This workflow looks for the strain along [100] under uniaxial stress that brings the mean nearest-neighbour distance of ZrHf2TiN4 (C2/m) to 2.2001 Å, allowing a deviation of 0.0005 Å, and answers the question with r2SCAN calculations in VASP. The available settings are -2, -1, 0, +1 and +2 %, and runs at any other setting are not possible.

The initial run is made at 0 % and returns 2.2045 Å. The value obtained so far is too high. Because stretching a crystal usually moves its atoms apart, the search moves to −2 %, which gives 2.2001 Å. This result lies within the tolerance around the target of 2.2001 Å, so the search stops here after two runs.